**Search among crystals of space group R-3m for a wanted transverse speed of sound**

Of 13 crystals of space group R-3m, which reaches a transverse speed of sound of 2.631 km/s (tolerance 0.090 km/s)? Each candidate is calculated in turn with SevenNet-l3i5 in SevenNet. Known mean nearest-neighbour distance per candidate, taken from previous calculations:

```
candidate       mean nearest-neighbour distance (Å)
Ir3Sn2S2                                     2.4805
Mg2Pt3O8                                     2.0632
ZrNbO4                                       2.1962
Mg2Ga3InO8                                   2.0259
Hf8C5                                        2.2727
Ba2SrZr2Nb2O12                               2.1807
KInSe2                                       2.9469
Nb2BC                                        2.2649
Re2W3                                        2.7053
VMnN2                                        2.0546
Sn2Se3S                                      2.6963
Gd2PSe                                       2.8660
Zr4SiO10                                     2.1001
```

Earlier results for crystals of space group R-3m show that a larger mean nearest-neighbour distance mostly goes with a lower transverse speed of sound. This guides the choice of the next candidate. First run on Nb2BC: 4.662 km/s. Since the value is above the target, KInSe2 follows, with its larger mean nearest-neighbour distance of 2.9469 Å. It gives 1.820 km/s. A linear estimate through the last two points gives a mean nearest-neighbour distance of about 2.7523 Å. Candidate Re2W3 (2.7053 Å) is nearest and gives 2.139 km/s. Straight-line estimate: mean nearest-neighbour distance 2.3327 Å. Next: Hf8C5, at 2.2727 Å. Result 2.645 km/s. That matches the target within tolerance. The search ends with this crystal.